We sought the biaxial strain in the (111) plane at which the volume per atom of ScAl (CsCl type) reaches 20.352 Å³ within 0.080 Å³, using PBEsol calculations in VASP. Calculations are available only at the following settings: 0, +1.5, +3 and +4.5 %.

We began at 0 %, which yields 18.736 Å³. Because stretching a crystal usually gives it more volume, a value that is too low indicates on which side the target lies. The next run was therefore made at +3 % and yielded 19.802 Å³.

From a linear estimate based on the last two runs, the target should be reached near +4.5 %. The run at +4.5 %, the nearest available setting, gives 20.350 Å³. The tolerance is thus satisfied, and the search terminates after three runs.